We want the biaxial strain in the (0001) plane at which Rb4PdPtC4 (P-3m1) has a density of 4.167 g/cm³, give or take 0.030 g/cm³. The runs below use PET-MAD-S 1.6 in UPET 0.3.1. The choice is limited to -3, -1.5, 0, +1.5 and +3 %, so any answer has to be one of those.

A first calculation at 0 % comes out at 4.426 g/cm³. At this point the result is too high. The physics helps here: stretching a crystal usually lowers its density. So +3 % is the sensible next step, and it returns 4.181 g/cm³. That meets the target within the tolerance, and the search ends here.